For HfSiO4 (Cmmm), we search for the biaxial strain in the (001) plane that brings the band gap to 4.44 eV, within 0.01 eV. Each run uses PBE0@PBE in GPAW 26.7.0. We use crystal structures that PBE relaxed beforehand. Only the settings -3, -2, -1 and 0 % are available for a run, and the search stays within them.

A first run at −3 % returns 4.68 eV. The search starts at the end of the available range, but the value there is too high. As a result, every remaining candidate lies on one side, and −1 % comes next. It yields 4.51 eV. A linear estimate gives about −0.2 %. Since 0 % is the nearest available setting, we run it and get 4.44 eV. This meets the target of 4.44 eV within the tolerance, after three runs in total.